The strain along [0001] under uniaxial stress at which Al2In4Sb3P3 (P3m1) reaches the wanted volume per atom

I looked for the strain along [0001] under uniaxial stress at which Al2In4Sb3P3 (P3m1) has a volume per atom of 28.587 Å³, within 0.020 Å³. The runs used r2SCAN in VASP. The calculations can only be done at 0, +0.75, +1.5 and +2.25 %, so those are the values to pick from.

The starting point was 0 %, which gave 28.462 Å³. The value is too low. From physics, stretching a crystal usually gives it more volume. So the next run uses +1.5 %. The result is 28.710 Å³.

From the last two runs, a linear estimate gives roughly +0.76 %. So I ran +0.75 %, the nearest setting. That gave 28.588 Å³. This lies within the tolerance of the target. The search took three runs.